We have 14 crystals of space group Pmmm, and we want to find one with a formation energy of -1.68 eV/atom, within 0.07 eV/atom. The formation energy is calculated with r2SCAN in the unnamed plane-wave code, one candidate at a time. For each candidate, the mean nearest-neighbour distance is already known from earlier calculations. The table that follows lists them.

| candidate | mean nearest-neighbour distance (Å) |
|---|---|
| SiGe2PbO8 | 1.87 |
| Ti3NbN4 | 2.12 |
| Zr3HfS8 | 2.70 |
| Zr3HfO8 | 2.20 |
| ZrTiSi2 | 2.71 |
| Ge3Pb3Te5S | 3.06 |
| HfWSiC | 2.40 |
| Ag3Pt | 2.83 |
| Mn2AuPd | 2.75 |
| Zr3HfSe8 | 2.79 |
| ZrTa3Si4 | 2.62 |
| Na3InO2 | 2.25 |
| Na3InSe2 | 2.77 |
| Sc2AlInN4 | 2.16 |

Among crystals of space group Pmmm, a larger mean nearest-neighbour distance mostly goes together with a higher formation energy, as earlier results show. This gives us a useful hint for choosing the next candidate.

To begin, we calculate Sc2AlInN4 and obtain a formation energy of -1.32 eV/atom. The result is above the target. Moving to a smaller mean nearest-neighbour distance leads to Ti3NbN4, whose mean nearest-neighbour distance is 2.12 Å. The calculation gives -1.74 eV/atom. This lies close enough to -1.68 eV/atom, so the search ends with this crystal after two runs.